To find the pressure at which the minimum direct gap of SiC (wurtzite) comes to 4.079 eV (within 0.007 eV), I ran optB88-vdW calculations in SIESTA 5.4.2. The available runs are at 0, 5, 10 and 15 GPa, and computing at any other setting was not possible.

First try: 15 GPa, which gives 4.164 eV. With the first run at the end of the range already too high, the search could only move one way. Running 10 GPa gave 4.123 eV. A straight line through the last two runs reaches the target at about 4.6 GPa. The nearest available setting is 5 GPa, which gives 4.075 eV. With that, the target is met within tolerance and no further runs are needed.

If you want to check the numbers, every run is in the table below, in the order of the steps above.

| pressure (GPa) | minimum direct gap (eV) |
|---|---|
| 15 | 4.164 |
| 10 | 4.123 |
| 5 | 4.075 |